This report tracks a search for the shear strain between [100] and [010] that brings the band gap of Al4Ga2Sb3As3 (Cm) to 0.278 eV within 0.008 eV, using LDA in CP2K 2026.2. Calculations can be run at 0, +2.25, +4.5 and +6.75 % and at no other settings.

Run 1 at 0 % gives 0.434 eV.
Since the first run, at an extreme setting, came out too high, settings on only one side are left. Next: +4.5 %, giving 0.351 eV.
The last two runs, joined by a straight line, point to about +8.5 %. The nearest setting available is +6.75 %, which gives 0.275 eV.
This is close enough to the target, and the search ends after three runs.